This section determines the pressure for which InAgPCl (P-6m2) has a density of states near the Fermi level of 0.458 states/eV per atom, with a tolerance of 0.004 states/eV per atom. The calculations were done with VASP 6.6.1 at the PBE level. Permitted settings for the runs: 0, 2, 4 and 6 GPa.

The search starts at 0 GPa, with a result of 0.541 states/eV per atom. The first run used a setting at one end of the range, and its result was too high. Only settings on one side of it remain, so 2 GPa is run next. It gives 0.511 states/eV per atom.

A straight line through the last two runs reaches the target at about 5.5 GPa. The nearest available setting is 6 GPa, which gives 0.460 states/eV per atom. The deviation from the target is within the tolerance, which ends the search.